Calculations with PBE in VASP were used to find the biaxial strain in the (100) plane at which the band gap of SiGeN2O (Cm) is 3.515 eV, within 0.010 eV. The setting can only take the values -2.4, -1.6, -0.8 and 0 %.

At -1.6 % the result is 3.593 eV. Above the target, and one run cannot tell which way to move. At 0 %: 3.408 eV. Fitting a line through the last two results puts the target near -0.93 %. I ran the nearest setting, -0.8 %: 3.509 eV. Within tolerance. The answer is -0.8 %, with 3.509 eV (three runs in total).